Matching a required band gap across crystals that contain sodium

To determine which of 12 crystals that contain sodium has a band gap of 5.335 eV (tolerance 0.200 eV), successive TPSS calculations were performed in VASP 6.6.1, one candidate at a time. The crystal structures used in these calculations had previously been relaxed with PBEsol. The following table gives the known mean atomic mass of each candidate.

```
candidate         structure  mean atomic mass (u)
NaCu3O2                R-3m                  40.9
NaLiS2                P-6m2                  23.5
NaClO3               P2_1/m                  21.3
NaNbO3                  R-3                  32.8
NaLiS2                P-3m1                  23.5
NaNbO3     cubic perovskite                  32.8
NaAuTe             P6_3/mmc                 115.9
Na2TaNbO6                R3                  41.6
NaLiTa2O6              Cmmm                  48.8
NaGe2             CdI2 type                  56.1
NaAu2           cubic Laves                 139.0
NaNbO3                  R3c                  32.8
```

Among crystals that contain sodium, earlier results show that a higher mean atomic mass generally goes with a smaller band gap. This trend guided the choice of candidates.

The first candidate, NaLiS2 (P-6m2), gave a band gap of 1.380 eV. With the result below the target, the search moved to NaClO3, whose mean atomic mass is lower at 21.3 u, and obtained 5.346 eV. As the value lies within the tolerance, this is the crystal sought, found after two runs.